Crystals of three elements screened by minimum direct gap

We look for a minimum direct gap of 8.61 eV, within 0.30 eV, among 15 crystals of three elements. The minimum direct gap is calculated with DD-PBE0 in VASP, one candidate at a time. The structures used here come from an earlier relaxation with HSE06. Each candidate comes with a known mean atomic mass, listed here:

| candidate | structure | mean atomic mass (u) |
|---|---|---|
| K2CO3 | P6_3/mcm | 23.0 |
| LaAlO3 | R-3c | 42.8 |
| MgSiP2 | I-42d | 28.6 |
| InAsO3 | R3m | 47.5 |
| YAsO3 | R3m | 42.4 |
| HfTiO4 | I-4m2 | 48.4 |
| BiFeO3 | R3c | 62.6 |
| ZrTiO4 | I-4m2 | 33.8 |
| Na2CO3 | P6_3/mcm | 17.7 |
| NbAlO4 | C2/m | 30.6 |
| SrSnO3 | Imma | 50.9 |
| SnPbO3 | I4/mcm | 74.8 |
| Li2CO3 | P6_3/mcm | 12.3 |
| CaSn2O5 | C2/c | 44.7 |
| CaPb2O5 | C2/c | 66.8 |

To choose, we use what earlier results show for crystals of three elements. Those with a higher mean atomic mass mostly have a smaller minimum direct gap. We start with InAsO3. The result is 5.82 eV. We are below the target. So we look for a lower mean atomic mass. MgSiP2, at 28.6 u, gives 1.92 eV. The rule of thumb fails for MgSiP2. Its result is further from the target. Other things matter besides the mean atomic mass. We go on. We are below the target. So we look for a lower mean atomic mass. Li2CO3, at 12.3 u, gives 8.42 eV. It meets the target within the tolerance. We have found our crystal.